**The volume per atom of NaZnHBr2 (Pmmm) as the pressure is varied**

Using MACE 0.3.16 and MACE-MPA-0, we look for the pressure at which the calculated volume per atom of NaZnHBr2 (Pmmm) equals 18.0 Å³, allowing a deviation of 0.2 Å³. Only 0, 5, 10 and 15 GPa are available as settings for the runs, and any answer must be chosen from among them.

We begin with a run at 0 GPa, which gives 20.3 Å³. Since the value is too high and pressure lowers the volume per atom, there is no need to test settings on the other side. The next run, at 5 GPa, produces 18.1 Å³. Since the value now falls within the tolerance, no further runs are needed, and the search finishes after two runs.